Worked exercise: using LDA in VASP 6.6.1, determine the strain along [100] under uniaxial stress for which the transverse strain of Mg2SiGeN4 (Pc) equals -0.42 % to within 0.04 %. Runs are available at -2, -1, +1 and +2 % only, so the answer must be sought among these settings.

The opening run is made at +1 %, and it returns -0.22 %. Our value is too high at this stage. Since a crystal that is stretched in one direction usually shrinks across it, the next setting to try is +2 %, and it gives -0.42 %. This meets the target of -0.42 % within the tolerance, and the search ends after two runs.